A wanted mean nearest-neighbour distance for Nb2AsP (Imm2), reached by changing the thickness of a film with (100) faces

Goal: the thickness of a film with (100) faces at which the mean nearest-neighbour distance of Nb2AsP (Imm2) reaches 2.4784 Å, within 0.0008 Å. Calculations use PET-OMAD-S in UPET 0.3.1. The available settings are 5.1, 6.8, 8.5 and 10.2 Å. No others can be run.

First setting 5.1 Å. The value comes out as 2.4761 Å. Run one was at an extreme setting. The value was below the target. Only one direction is left to search. 6.8 Å was tried next. Result: 2.4787 Å. This lies within the tolerance. The search ends.